### How to tune the density of Sc2Al3In2N7 (R3m) through the biaxial strain in the (0001) plane

Here we search for the biaxial strain in the (0001) plane that gives Sc2Al3In2N7 (R3m) a density of 5.688 g/cm³, to within 0.030 g/cm³. The calculations are done with SevenNet-0, using SevenNet. Only the following settings are open to us for calculations: -3, -1.5, 0, +1.5 and +3 %. Any answer must come from one of these.

The search starts at +3 %, where the result is 5.324 g/cm³. At this point the result is too low. Here a basic fact helps us: stretching a crystal usually lowers its density. Following it, we choose 0 % for the next run and obtain 5.566 g/cm³. If we draw a straight line through the last two results, it meets the target at roughly -1.5 %. We take the closest available setting, -1.5 %, and get 5.698 g/cm³. With 5.698 g/cm³ at -1.5 %, we have met the target of 5.688 g/cm³. The search took three runs.